Search over pressure for a target density of Hf2Ti3Mo3N8 (Pm)

At which pressure does Hf2Ti3Mo3N8 (Pm) reach a density of 8.905 g/cm³, within 0.030 g/cm³? This is determined by calculations with SevenNet-l3i5 in SevenNet. No runs are provided outside the set 0, 5, 10 and 15 GPa.

The first run, at 0 GPa, gives 8.665 g/cm³. The current value is too low. Since pressure raises the density, the next setting is 10 GPa, which gives 9.164 g/cm³. A linear estimate based on the last two runs gives 4.8 GPa. The closest available setting is 5 GPa. It yields 8.916 g/cm³. This is within the tolerance, and the search ends.